At which volume per atom does the pressure of GaGe (zinc blende) reach −4.5 GPa, within 0.2 GPa? We answer this with PBE0 calculations in the unnamed plane-wave code. Keep in mind that runs are possible only at 23.848, 24.335, 24.821, 25.308 and 25.795 Å³.

The first run, at 24.335 Å³, gives −2.0 GPa. So far the result is too high. We know that a smaller volume means a higher pressure, and this tells us which side to move to. The next setting is 25.308 Å³, and it gives −3.8 GPa. Drawing a straight line through the last two points, we expect the target at about 25.69 Å³. At 25.795 Å³, the nearest setting we can use, the result is −4.6 GPa. Since this lies within the tolerance, we stop here.